This section follows a search for the share of Te replaced by S at which the effective hole mass of SiSbTe3 (R-3) equals 0.264 mₑ within 0.030 mₑ, using PBEsol+D3(BJ) in SIESTA 5.4.2. The geometries entering these calculations come from an earlier relaxation with rev-vdW-DF2. We cannot choose the setting freely, because runs are possible only at 0, 33.3, 50 and 83.3 %.

Our first run is at 33.3 %. It gives 0.499 mₑ. Too high, then. To learn which way to go, a second run is made at 50 %, and it gives 0.570 mₑ.

That step went in the wrong direction. A run on the other side, at 0 %, yields 0.263 mₑ. This result is close enough to the target of 0.264 mₑ, and the search stops after three runs.

Each run mentioned above appears in the table that follows, in the sequence in which it was carried out.

| share replaced (%) | hole mass (mₑ) |
|---|---|
| 33.3 | 0.499 |
| 50 | 0.570 |
| 0 | 0.263 |